Screening crystals that contain copper for a target longitudinal speed of sound

The longitudinal speed of sound is to be calculated, candidate by candidate, for 11 crystals that contain copper until one matches 4.1 km/s within 0.1 km/s. All runs use r2SCAN in the unnamed code. The following table gives the known mean atomic mass of every candidate.

| candidate | structure | mean atomic mass (u) |
|---|---|---|
| AlCuRu2 | I-4m2 | 73.2 |
| Cu2SiTe3 | Imm2 | 89.7 |
| CaCu5 | P6/mmm | 59.6 |
| CuIrW2 | Pmm2 | 155.9 |
| BeCu3S4 | P-43m | 41.0 |
| AlGaCu2O4 | R-3m | 36.0 |
| Al3NiCu | P3m1 | 40.6 |
| CuIr | P4/mmm | 127.9 |
| ZnCu2GeS4 | I-42m | 49.2 |
| V7Cu | I4/mmm | 52.5 |
| Ti2AlCu | P4/mmm | 46.6 |

For crystals that contain copper, a lower longitudinal speed of sound has mostly been found together with a higher mean atomic mass, and the selection relies on this.

The search begins with ZnCu2GeS4. Its calculated longitudinal speed of sound is 5.5 km/s. Since the value lies above the target, we choose Cu2SiTe3, a crystal with a higher mean atomic mass (89.7 u). It returns 4.1 km/s. No further candidates need to be examined, since this crystal meets the tolerance.